Suppose we want the density of CoGe2 (Cmce) to be 7.973 g/cm³, give or take 0.008 g/cm³. What biaxial strain in the (001) plane is needed? Calculations with PBEsol, using GPAW 26.7.0, will tell us. Only the following settings are available for the runs: -0.5, 0, +0.5 and +1 %.

The first run, at 0 %, gives 8.031 g/cm³. So far the value is too high. Since stretching a crystal usually lowers its density, the next setting to try is +0.5 %, which gives 7.978 g/cm³. That is close enough to the target of 7.973 g/cm³, and we can stop.